Calculations with MACE-MPA-0 in MACE 0.3.16 determine the share of Si replaced by Ge at which PdPtSi2 (P2_1/m) has a lattice parameter a of 5.5830 Å, to within 0.0040 Å. Runs are available only at 0, 6.25, 12.5 and 25 %.

First run, at 25 %: 5.6219 Å.
Run one sat at the edge of the available settings and came out too high. With one side left to search, 6.25 % is next. Result: 5.5660 Å.
By a linear estimate the target lies at about 12.0 %. The next run is at the nearest available setting, 12.5 %: 5.5838 Å.
This is within tolerance. The search ends.